At which biaxial strain in the (001) plane does the density of TiVO4 (Pmmm) reach 4.37 g/cm³, within 0.01 g/cm³? CHGNet 0.3.0 calculations in the chgnet package answer this. The accessible settings are limited to -1.5, -1, -0.5 and 0 %.

A first calculation at 0 % returns 4.28 g/cm³. The value so far is too low. Since stretching a crystal usually lowers its density, the next run uses -1 %, which gives 4.34 g/cm³.

A straight line through the last two runs reaches the target at about -1.50 %. The nearest available setting, -1.5 %, gives 4.37 g/cm³. At -1.5 %, the value of 4.37 g/cm³ meets the target of 4.37 g/cm³. The search took three runs.